Which of 10 crystals that contain germanium has a density of 4.9 g/cm³, within 0.2 g/cm³? The density is calculated with LDA in GPAW, one candidate at a time.

The following table gives the known mean atomic mass for each candidate.

```
candidate	structure	mean atomic mass (u)
Co2NiGe6	P-3m1	68
ZnGeN2	P3m1	42
Mg2SiGeO6	R3	25
YCo2Ge2	I4/mmm	70
SiGeSnO6	P2	35
GeS	zinc blende	52
SiGe4	C2/m	64
Ge11C	P3m1	68
MgGeO3	R-3c	29
Si7GeC8	F-43m	23
```

The choice is guided by earlier results for crystals that contain germanium, in which a higher mean atomic mass mostly comes with a higher density. Our first choice is YCo2Ge2, and its density is 7.9 g/cm³. Too high. A lower mean atomic mass should help, so the next candidate is SiGeSnO6, with a mean atomic mass of 35 u. It gives 3.4 g/cm³. The value falls short of the target, which points to a crystal with a higher mean atomic mass. GeS has 52 u, and its calculation gives 3.4 g/cm³. To bring the value up, we pick a crystal whose mean atomic mass is higher: Co2NiGe6, at 68 u. The result is 7.9 g/cm³. The value exceeds the target, which points to a crystal with a lower mean atomic mass. SiGe4 has 64 u, and its calculation gives 4.9 g/cm³. Its value matches the target of 4.9 g/cm³ within the tolerance, and the search stops after five runs.